## Which of the crystals of three elements has the shear modulus I was after

To find which of 9 crystals of three elements reaches a shear modulus of 32.50 GPa (within 6.00 GPa), I ran r2SCAN+D3(BJ)-ATM in the unnamed plane-wave code on one candidate after another. For each candidate, the volume per atom is known from earlier calculations and is shown below.

| candidate | structure | volume per atom (Å³) |
|---|---|---|
| SnSeS | P3m1 | 24.86 |
| Al3As2P | Cmc2_1 | 21.84 |
| Mg2SeS | P-4m2 | 24.12 |
| SiGeO4 | P-42_1m | 8.48 |
| Mo4Te3Se5 | Pm | 22.77 |
| ScAlO3 | R3c | 9.69 |
| In2SeS | Pmn2_1 | 25.51 |
| ZrHf3N4 | Cmmm | 11.64 |
| MgSiN2 | P3m1 | 10.72 |

I chose the next candidate using a trend from earlier results: for crystals of three elements, a larger volume per atom mostly means a lower shear modulus.

I started with In2SeS, which gives 19.80 GPa.

To bring the value up, Mg2SeS is chosen for its smaller volume per atom (24.12 Å³). Result: 19.08 GPa.

That result for Mg2SeS goes against the trend, so the volume per atom alone doesn't decide it. I continued from this point. To bring the value up, Al3As2P is chosen for its smaller volume per atom (21.84 Å³). Result: 45.93 GPa.

A straight line through the last two results puts the target at a volume per atom of about 22.98 Å³. Of the candidates left, Mo4Te3Se5 comes nearest with 22.77 Å³, and it gives 30.08 GPa.

So this is the crystal I was looking for.